Among 13 crystals of three elements, the task is to find one with a maximum zone-centre phonon frequency without LO shift of 824.9 cm⁻¹, within 20.0 cm⁻¹. The maximum zone-centre phonon frequency without LO shift is calculated with PBEsol in Quantum ESPRESSO 7.5, one candidate at a time. The table below lists the mean nearest-neighbour distance of every candidate, taken from earlier calculations.

```
candidate	structure	mean nearest-neighbour distance (Å)
BaHgF4	R-3m	2.443
Zn2CdS3	P3m1	2.347
Zr2SN2	P-3m1	2.257
TiGeO4	P6_3mc	1.749
CaCrS4	I4_1/amd	2.193
CaTlBi	half-Heusler	3.203
Ga6Sb5P	Pmm2	2.547
Ca3SbAs	Pm-3m	2.932
Mg2CdN2	P-3m1	2.180
ZrSi3C4	Amm2	1.921
CrMoN2	P-3m1	2.051
MgHgS2	R3m	2.474
Al6Sb5P	Pmm2	2.565
```

For crystals of three elements, earlier results indicate that the maximum zone-centre phonon frequency without LO shift is mostly lower where the mean nearest-neighbour distance is larger. The choice of candidates follows this trend.

A first calculation for Zn2CdS3 gives a maximum zone-centre phonon frequency without LO shift of 339.9 cm⁻¹.

This is too low, so the next candidate has a smaller mean nearest-neighbour distance: TiGeO4, whose mean nearest-neighbour distance is 1.749 Å. It gives 1030.8 cm⁻¹.

A linear estimate puts the target at a mean nearest-neighbour distance of about 1.927 Å. Of the remaining crystals, ZrSi3C4 comes closest with 1.921 Å, and its calculation gives 825.8 cm⁻¹.

This crystal meets the requirement, and the search ends here.